**Matching a target change in volume per atom within sodium-doped crystals**

We search among 13 sodium-doped crystals for a crystal with a change in volume per atom of 1.1 %, within 0.2 %. We calculate the change in volume per atom for one candidate at a time with PBEsol in VASP.

Earlier calculations give the following values of distance to the site's neighbours for the candidates.

| candidate | crystal structure | defect | mean distance to neighbours (Å) |
|---|---|---|---|
| K4HgP2 | R-3m | Na-doped, cell of 28 atoms | 3.557 |
| HfSiO4 | I4_1/amd | Na-doped, cell of 36 atoms | 2.349 |
| Ba5SrO6 | C2/m | Na-doped, cell of 24 atoms | 2.785 |
| LiAlO2 | P4_12_12 | Na-doped, cell of 32 atoms | 2.197 |
| LiBiCl6 | R-3 | Na-doped, cell of 32 atoms | 2.789 |
| Li2ZnCdF6 | R3 | Na-doped, cell of 40 atoms | 2.145 |
| Ca2ZnP2 | I4/mmm | Na-doped, cell of 25 atoms | 2.968 |
| Ba2ZrTaO6 | P4/mmm | Na-doped, cell of 30 atoms | 2.932 |
| LiH | rock salt | Na-doped, cell of 54 atoms | 2.145 |
| MgFe2SnO6 | R3 | Na-doped, cell of 40 atoms | 2.265 |
| MgAlInO4 | R3m | Na-doped, cell of 28 atoms | 2.146 |
| CaScPt4 | F-43m | Na-doped, cell of 24 atoms | 3.105 |
| CaCuO2 | P4/mmm | Na-doped, cell of 32 atoms | 2.551 |

The choice of candidates follows a trend seen in earlier results for sodium-doped crystals. In these, a larger distance to the site's neighbours usually comes with a smaller change in volume per atom.

Na-doped K4HgP2 comes first, with a calculated change in volume per atom of -1.6 %. This is too low, so we turn to a crystal with a smaller distance to the site's neighbours: Na-doped Ba2ZrTaO6, with a distance to the site's neighbours of 2.932 Å, gives -1.1 %. A smaller distance to the site's neighbours should raise the result, so we calculate Na-doped HfSiO4, with 2.349 Å, and find 2.3 %. A straight line through the last two results puts the target at a distance to the site's neighbours of about 2.555 Å. Of the remaining candidates, Na-doped CaCuO2 comes closest (2.551 Å) and gives -0.5 %. After four runs, we close the search without a suitable crystal. To meet the target of 1.1 %, the crystal needs a distance to the site's neighbours between 2.349 Å and 2.551 Å according to the data and the search rule. No remaining candidate falls in this interval, and Na-doped HfSiO4 comes closest at 2.3 %.